Among 11 crystals that contain lead, we look for a band gap of 0.82 eV within 0.10 eV. Candidates are run one after another, with r2SCAN in GPAW.

For each candidate, the formation energy is known from earlier calculations:

| candidate | structure | formation energy (eV/atom) |
|---|---|---|
| PbSb | P4/mmm | 0.07 |
| Sn2PbTe2Se | P3m1 | -0.38 |
| BaScNbPbO6 | R3 | -2.97 |
| Sn2Pb3O7 | Cmcm | -1.48 |
| GePb3C2 | Cm | 1.11 |
| Ge5Pb3 | C222 | 0.29 |
| CdPb2S3 | Immm | -0.68 |
| Si3Ge4Pb | Cm | 0.15 |
| CdPb2Te3 | P-3m1 | -0.46 |
| Nb6SnPb | Pm-3 | -0.11 |
| HfTi2Pb3S9 | Cmmm | -1.05 |

Among crystals that contain lead, formation energy and band gap mostly move in opposite directions: a higher formation energy tends to mean a smaller band gap. This guides our choice.

For Ge5Pb3, the first candidate, the band gap is 0.00 eV. The value is below the target. We move to a lower formation energy and try CdPb2Te3 (-0.46 eV/atom), which gives 0.31 eV. Fitting a straight line to the last two results points to about -1.69 eV/atom in formation energy. Among those left, Sn2Pb3O7 is nearest with -1.48 eV/atom. Its result is 2.65 eV. A straight line through the last two results puts the target at a formation energy of about -0.68 eV/atom. Of the remaining crystals, CdPb2S3 comes nearest (-0.68 eV/atom). It gives 0.86 eV. This is the crystal we wanted. We stop here.